Search over biaxial strain in the (001) plane for a target maximum atomic spin moment of FeSe (Cmme)

It is to be determined at which biaxial strain in the (001) plane the maximum atomic spin moment of FeSe (Cmme) is 1.798 μB, with a tolerance of 0.010 μB. rVV10 calculations in VASP 6.6.1 are used for this. The choice of setting is confined to -1.5, -0.75, 0, +0.75 and +1.5 %, as runs cannot be performed anywhere else.

A first run was made at 0 %, giving 1.867 μB. The result is too high. Since one run does not show which way to go, a second run was made at -1.5 %, giving 1.723 μB. A linear estimate from the last two runs places the target near -0.72 %. The closest available setting is -0.75 %, where 1.792 μB was obtained. As the target is reached within the tolerance, the search is stopped. Three runs were made in all.